### Tuning the mean nearest-neighbour distance of La2YTi3O9 (P-3m1) by pressure

Using PBE in VASP, we search for the pressure that gives La2YTi3O9 (P-3m1) a mean nearest-neighbour distance of 2.098 Å, within 0.001 Å. The settings available for the runs were 0, 2, 4, 6 and 8 GPa, and no others.

Starting with 8 GPa, we get 2.092 Å. The value so far is too low. Since pressure usually brings the atoms closer together, the next setting should lie on the side that corrects this, so we try 4 GPa, which gives 2.104 Å. Going by a straight line through the last two runs, the target lies at about 6.0 GPa. So the next run is at 6 GPa, the nearest possible setting, which gives 2.098 Å. Since the result now agrees with the target within the tolerance, no further runs are needed.

To keep track of them, the runs are listed here in the same order in which they were done.

```
pressure (GPa)  mean nearest-neighbour distance (Å)
8                                             2.092
4                                             2.104
6                                             2.098
```